## Matching a desired linear thermal expansion coefficient at 300 K within a set of crystals of space group R-3m

Which of 11 crystals of space group R-3m has a linear thermal expansion coefficient at 300 K of 5.14 ×10⁻⁶/K, within 0.80 ×10⁻⁶/K? We answer this by calculating candidates one by one with PET-OMAD-S in UPET 0.3.1. The table below lists the Debye temperature of each candidate, taken from earlier calculations.

```
candidate	elastic Debye temperature (K)
TiTaC2	609
TiTa2B6	737
Ba2SbCl	163
Li3Al2	588
HfTi2B6	895
Ti2TaB6	905
NaYO2	459
BaZn	178
LuOF	463
Ti2AlB6	1134
Y2MgB6	797
```

Earlier results help here. Among crystals of space group R-3m, those whose Debye temperature is higher mostly have a linear thermal expansion coefficient at 300 K that is smaller, and this guides the choice.

The first candidate is Y2MgB6, and its linear thermal expansion coefficient at 300 K comes out as 7.51 ×10⁻⁶/K.

Being above the target, this points to a higher Debye temperature, so we try HfTi2B6 at 895 K. It yields 5.37 ×10⁻⁶/K.

That settles the search: this crystal is the one that was looked for.